**Searching crystals of four elements for a given longitudinal speed of sound**

Which of 10 crystals of four elements has a longitudinal speed of sound of 7.24 km/s, within 0.10 km/s? The longitudinal speed of sound was calculated for one candidate at a time with PET-OMat-S in UPET. For each candidate, the volume per atom has already been calculated. These values are collected below.

| candidate | structure | volume per atom (Å³) |
|---|---|---|
| Ti6CrAlC4 | P-6m2 | 12.42 |
| Na2BiSbTe4 | C2/m | 33.06 |
| GaIn2As2N | Cm | 22.42 |
| FeCoNiCu | Pmn2_1 | 11.27 |
| HfTi2MoSi4 | Pm | 15.22 |
| AlGa6SbAs6 | Cm | 24.66 |
| TaVCN | Pmm2 | 10.14 |
| NaNbCrS4 | P2/m | 20.88 |
| ZrWMo2Si4 | Pmm2 | 15.89 |
| Fe12SnPbBi2 | P-6m2 | 15.09 |

Among crystals of four elements, a larger volume per atom has in earlier results mostly gone together with a lower longitudinal speed of sound, and the search makes use of this. Starting with ZrWMo2Si4, the result is 5.79 km/s. The next candidate is TaVCN, selected for its smaller volume per atom of 10.14 Å³, since the previous value was too low. Its result is 7.27 km/s. Since the value is within the tolerance, this crystal is identified as the one sought, and no further candidates need to be examined.